### Isotopically pure lattice thermal conductivity at 300 K of CuSbS2 (Pnma) as a function of biaxial strain in the (100) plane

The question is at which biaxial strain in the (100) plane the isotopically pure lattice thermal conductivity at 300 K of CuSbS2 (Pnma) reaches 2.72 W/(m K), within 0.06 W/(m K). I answered it with r2SCAN calculations in the unnamed code. I can only run it at -2.4, -1.2, 0, +1.2 and +2.4 %.

At 0 %, the first result is 3.22 W/(m K). The value is above the target. With a single run the direction is unclear, so I tried −1.2 %. That gives 3.56 W/(m K). Wrong direction. At +2.4 %, on the other side, the result is 2.73 W/(m K). That is close enough to the target of 2.72 W/(m K), and I stopped there.